The biaxial strain in the (100) plane is adjusted until the density of CoNiPt2 (Cmmm) lies within 0.020 g/cm³ of 16.144 g/cm³. Each run uses PBEsol as implemented in VASP. Each calculation must use one of the settings -0.75, 0, +0.75 and +1.5 %. Settings outside this list are not available.

At 0 %, the result is 16.445 g/cm³. The last result was too high. The correction follows from the fact that stretching a crystal usually lowers its density. The next run was made at +1.5 %. This gave 16.133 g/cm³. With this result, the target of 16.144 g/cm³ is met within the tolerance. The search is complete.